### Selection of crystals of space group C2/m by transverse speed of sound

Question: which of 13 crystals of space group C2/m has a transverse speed of sound of 3.36 km/s, within 0.06 km/s? Method: PBEsol in GPAW, one candidate per run.

For all candidates, the mean atomic mass is known in advance. It is listed here.

```
candidate	mean atomic mass (u)
SiGePb	103
TaAsP	96
Ta2O5	63
LiAsSe2	60
NaLiY2Se4	65
AlInCu2O4	42
Sr2BiSbO6	60
SiGe2	58
Ca2BiSbO6	51
Mg	24
NaLiS2	24
Li2LuBiS4	66
Rb4PdPtC4	69
```

Earlier results for crystals of space group C2/m show that a higher mean atomic mass mostly goes with a lower transverse speed of sound. This guides the choice of candidates.

Ca2BiSbO6 is calculated first. It gives 2.89 km/s.

The value falls short. Moving to a lower mean atomic mass, the next candidate is Mg (24 u). It gives 3.37 km/s.

That is close enough to 3.36 km/s. This crystal is the one looked for.